Finding the pressure that gives BaZrAl2O6 (P4/mmm) the wanted density

To find out which pressure brought the density of BaZrAl2O6 (P4/mmm) to 6.222 g/cm³ (within 0.030 g/cm³), I did a series of calculations in LAMMPS with rigid-ion Morse. The calculations could only be run at 0, 5, 10 and 20 GPa.

Starting at 0 GPa, I got 5.954 g/cm³.

With the result too low, I used the fact that pressure raises the density to pick the side of the next step. 5 GPa gave 6.097 g/cm³.

A straight line through the last two runs reached the target at about 9.4 GPa. The nearest available setting was 10 GPa, which gave 6.228 g/cm³.

With that run inside the tolerance, the search was complete after three runs.